Ionisation energy of films with (110) faces: search for a target value

Calculations with PBE0@PBE in GPAW determine the ionisation energy of 13 films with (110) faces, one at a time, until one comes to 7.8 eV, within 0.1 eV. Structures used here come from an earlier relaxation with r2SCAN.

The following values of band gap come from earlier calculations on the candidates.

| candidate | crystal structure | film | band gap (eV) |
|---|---|---|---|
| SiC(110) | zinc blende | 6.2 Å, H-capped | 4.1 |
| SiO2(110) | I-42d | 7.1 Å | 6.4 |
| AgGaS2(110) | I-42d | 18.0 Å | 3.3 |
| ZnO(110) | zinc blende | 9.7 Å | 3.5 |
| H4BrN(110) | P-43m | 5.6 Å | 5.7 |
| SrTe(110) | rock salt | 11.9 Å | 2.9 |
| RbBr(110) | rock salt | 14.9 Å | 5.6 |
| Na3BrCl2(110) | I4/mmm | 8.6 Å | 6.7 |
| Si3Sn(110) | C2/m | 11.6 Å, H-capped | 2.3 |
| AlN(110) | zinc blende | 9.3 Å | 4.6 |
| LaSO(110) | Cmce | 8.1 Å | 3.7 |
| Ba2YTaO6(110) | Fm-3m | 6.0 Å | 4.3 |
| MgTe(110) | rock salt | 4.2 Å | 3.0 |

Earlier data on films with (110) faces show that the ionisation energy is mostly higher where the band gap is larger. This holds for films with (110) faces and directs the search.

1. First, AlN(110) is calculated: 7.0 eV.
2. The result falls short of the target. RbBr(110), whose band gap is larger at 5.6 eV, follows and gives 6.7 eV.
3. With RbBr(110), the result moves the wrong way despite the rule of thumb, so the band gap does not explain everything. The search proceeds. With the value too low, the next candidate is Na3BrCl2(110), with a larger band gap (6.7 eV). It yields 7.8 eV.

This crystal satisfies the target, and no further candidates are needed.